Finding the pressure that gives NbRu (P4/mmm) a chosen lattice parameter c

The pressure is varied for NbRu (P4/mmm). The aim is a lattice parameter c of 3.3230 Å, with a tolerance of 0.0040 Å. GPAW computes each run with PBEsol. The available settings are 0, 5, 10, 15 and 20 GPa. No others can be used.

A run at 0 GPa comes first. It returns 3.3670 Å. The value so far is too high. We know that pressure usually shortens the lattice parameters. The next setting is therefore 5 GPa. It gives 3.3448 Å. A linear estimate puts the target at about 9.9 GPa. The closest setting we can use is 10 GPa. This yields 3.3245 Å. The run at 10 GPa gives 3.3245 Å, which meets the target. In total, three runs were made.